The aim is to find, among 11 crystals of three elements, one whose minimum direct gap equals 4.9 eV within 0.2 eV. Candidates are calculated one at a time with PBE0@PBE, using GPAW. The crystal structures had been relaxed with LDA before these calculations.

Below, each candidate is listed with its known mean atomic mass.

| candidate | structure | mean atomic mass (u) |
|---|---|---|
| Li6MgCl8 | Fm-3m | 23.3 |
| Ga7InN8 | P3m1 | 44.7 |
| SiGeO4 | Pc | 27.5 |
| MgZnSe2 | P6_3mc | 61.9 |
| MgCdTe2 | P3m1 | 98.0 |
| LaTaO4 | P-4m2 | 64.0 |
| Ga2InN3 | P3m1 | 49.4 |
| Zn2CdTe3 | P3m1 | 104.3 |
| YNbO4 | P-4m2 | 41.0 |
| NaTaO3 | cubic perovskite | 50.4 |
| Ge3SnO8 | C2/m | 38.7 |

Earlier results for crystals of three elements show that those with a higher mean atomic mass mostly have a smaller minimum direct gap. This guides the choice of candidates.

The first candidate is MgCdTe2, with a calculated minimum direct gap of 2.9 eV. To raise the result, we select LaTaO4, with a lower mean atomic mass of 64.0 u. Its value is 5.0 eV. This crystal is therefore the one sought, found after two runs.